For Si (diamond), the thickness of a hydrogen-capped film with (001) faces required for an electron affinity of 3.956 eV within 0.020 eV is located by successive PBE runs in CP2K. Structural relaxation was performed with PBEsol before the property calculations. Calculations are available only at the following settings: 5.4, 10.9, 16.3 and 21.7 Å.

At 5.4 Å, the initial calculation yields 3.306 eV. With the first result, obtained at the end of the range, lying below the target, the remaining candidates all lie on one side. 10.9 Å follows and yields 3.778 eV.

The change was in the right direction but insufficient. Continuing to 16.3 Å gives 3.905 eV. The last step moved toward the target but not far enough. The next run, at 21.7 Å, gives 3.949 eV. The target of 3.956 eV is thus reached within tolerance after four runs.